This search goes through 16 crystals of space group I-42m that contain oxygen to find one with a minimum direct gap of 4.17 eV, within 0.10 eV. Candidates are calculated one by one with PBE, using GPAW. Earlier calculations give the formation energy of each candidate, as listed below.

| candidate | formation energy (eV/atom) |
|---|---|
| TiAl2PbO6 | -2.30 |
| BaSrHf2O6 | -3.31 |
| ZrSn3O8 | -1.97 |
| Zr3GeO8 | -2.99 |
| Zr3HfO8 | -3.42 |
| LaLuAl2O6 | -3.19 |
| K3NbO8 | -1.42 |
| SrSn2PbO6 | -1.78 |
| CaSn2PbO6 | -1.77 |
| ZrHf3O8 | -3.42 |
| BaTiAl2O6 | -2.63 |
| NaLaSn2O6 | -2.07 |
| NaScSn2O6 | -1.94 |
| CaTiAl2O6 | -2.78 |
| NaLaZr2O6 | -3.17 |
| Na3NbO8 | -1.35 |

Among crystals of space group I-42m that contain oxygen, a higher formation energy mostly goes with a smaller minimum direct gap, as earlier results show. We use this to choose among the candidates.

The first candidate is NaScSn2O6. Its minimum direct gap comes out as 1.59 eV.

To raise the result, we choose a lower formation energy. The candidate Zr3HfO8 (-3.42 eV/atom) gives 4.26 eV.

So the answer is Zr3HfO8, with 4.26 eV, found after two runs.